### Screening crystals of two elements for one particular minimum optical phonon frequency

The task is to find, among 11 crystals of two elements, one with a minimum optical phonon frequency of 489.2 cm⁻¹, give or take 10.0 cm⁻¹. Each candidate is calculated in turn with LDA in CP2K. Each candidate's volume per atom is already known from past calculations. The table gathers them in one place.

\begin{tabular}{lrr}
\hline
candidate & structure & volume per atom (Å³) \\
\hline
Cu3Sn & P6\_3/mmc & 13.570 \\
AgSn & P-3m1 & 21.022 \\
ZrO2 & I4\_1/amd & 13.885 \\
VB2 & P6/mmm & 7.474 \\
Al2O3 & R-3c & 8.305 \\
InS & C2/m & 22.147 \\
MoB2 & P6/mmm & 8.464 \\
Ag2O & Pn-3m & 16.992 \\
InS & R3m & 24.971 \\
Ge3Pb & P3m1 & 25.431 \\
GaAs & R-3m & 22.487 \\
\hline
\end{tabular}

Past calculations on crystals of two elements point to a trend. A larger volume per atom mostly comes with a lower minimum optical phonon frequency. This guides the choice of candidates. The first calculation is for ZrO2. It yields 98.4 cm⁻¹. That is too low, so the next candidate should have a smaller volume per atom. The choice is VB2, whose volume per atom is 7.474 Å³. It gives 495.5 cm⁻¹. This crystal matches 489.2 cm⁻¹ closely enough. The search is over.